**Setting the minimum optical phonon frequency of TiAl3 (I4/mmm) by varying the pressure**

In this section I look for the pressure that brings the minimum optical phonon frequency of TiAl3 (I4/mmm) to 219.8 cm⁻¹, within 2.0 cm⁻¹, with calculations done in UPET at the PET-OMat-S level. Only the settings 0, 3, 6 and 9 GPa were available for the runs.

Starting at 0 GPa, the calculation returns 200.1 cm⁻¹.

A value below the target was obtained in the first run, which used a setting at one end of the range. The search is therefore continued on the one remaining side, with 6 GPa. The result is 220.1 cm⁻¹. This meets the target of 219.8 cm⁻¹ within the tolerance, which brought the search to an end.